# A search among crystals of space group P4/mmm for a crystal with a given mean nearest-neighbour distance

This search looks among 11 crystals of space group P4/mmm for one whose mean nearest-neighbour distance is 2.744 Å within 0.030 Å, calculating candidates one by one with rev-vdW-DF2 in VASP 6.6.1. The table below gives the known mean atomic mass of each candidate.

| candidate | mean atomic mass (u) |
|---|---|
| Li2MgCdF6 | 26 |
| TiNbN2 | 42 |
| Cd3SnS4 | 73 |
| Ni4PtSi5 | 57 |
| Hg2Pd | 169 |
| Ca2SnPI3 | 87 |
| Cd2SeS | 84 |
| Li2MgZnF6 | 22 |
| Li2MgHgF6 | 35 |
| Cs2CdCl2F2 | 70 |
| InCu2Au | 110 |

Since earlier results for crystals of space group P4/mmm show a higher mean atomic mass mostly accompanying a larger mean nearest-neighbour distance, the search among them relied on this tendency. The search starts with Li2MgZnF6, for which the mean nearest-neighbour distance is 2.116 Å. To raise the result, we choose a crystal with a higher mean atomic mass, InCu2Au at 110 u, which gives 2.750 Å. Its value matches the target of 2.744 Å within the tolerance, so this crystal is the one the search was looking for.